The task is to pick from 14 crystals of the NiAs type the one whose density is 4.327 g/cm³, to within 0.300 g/cm³. Each candidate in turn is calculated with PET-OMat-S, using UPET 0.3.1.

The table gives the known mean atomic mass of each candidate.

| candidate | mean atomic mass (u) |
|---|---|
| MgAu | 111 |
| InSe | 97 |
| PdSe | 93 |
| FeGe | 64 |
| AlN | 20 |
| ScS | 39 |
| InS | 73 |
| PtPb | 201 |
| AlAg | 67 |
| AlRh | 65 |
| InTe | 121 |
| MgSe | 52 |
| AlAs | 51 |
| CoPd | 83 |

In crystals of the NiAs type, a higher mean atomic mass tends to come with a higher density. Earlier results show this, and it steers the next pick. PdSe is tried first. Its density is 8.213 g/cm³. That is too high. So we take a crystal with a lower mean atomic mass: ScS, at 39 u. It gives 3.514 g/cm³. Assuming a straight line through the last two results, the target lies at a mean atomic mass of about 48 u. We pick AlAs, whose mean atomic mass of 51 u is closest, and get 4.521 g/cm³. The target was 4.327 g/cm³, and this crystal meets it. We stop after three runs.